The task was to identify which of 12 crystals of space group P31m has an elastic constant C11 of 53.75 GPa within 8.00 GPa. The elastic constant C11 was computed successively for individual candidates with PET-OMat-S+D3(BJ) in UPET 0.3.1.

The volume per atom of each candidate, known from earlier calculations, is listed in the following table.

```json
[
  {"candidate": "Sn3Se5S", "volume per atom (Å³)": 25.26},
  {"candidate": "Hg6TeS5", "volume per atom (Å³)": 27.36},
  {"candidate": "MgZn3Sn2Se6", "volume per atom (Å³)": 27.52},
  {"candidate": "GaIn2B3P3N3", "volume per atom (Å³)": 13.05},
  {"candidate": "ScIn5N6", "volume per atom (Å³)": 15.51},
  {"candidate": "Cd6TeS5", "volume per atom (Å³)": 26.61},
  {"candidate": "Sc2Al3InN6", "volume per atom (Å³)": 12.52},
  {"candidate": "Zn6TeS5", "volume per atom (Å³)": 20.76},
  {"candidate": "In5BN6", "volume per atom (Å³)": 13.55},
  {"candidate": "MgZn3Hg2Se6", "volume per atom (Å³)": 25.33},
  {"candidate": "In6As5N", "volume per atom (Å³)": 25.92},
  {"candidate": "MgZn3Pb2Se6", "volume per atom (Å³)": 27.79}
]
```

Earlier results for crystals of space group P31m show that those with a larger volume per atom mostly have a lower elastic constant C11. This trend was used to guide the choice among the candidates.

1. For Hg6TeS5, the first candidate, the calculation yields 68.56 GPa.
2. With the value above the target, the search moved to MgZn3Pb2Se6, a crystal with a larger volume per atom (27.79 Å³), which gives 52.51 GPa.

With the tolerance met, this crystal is identified as the one sought.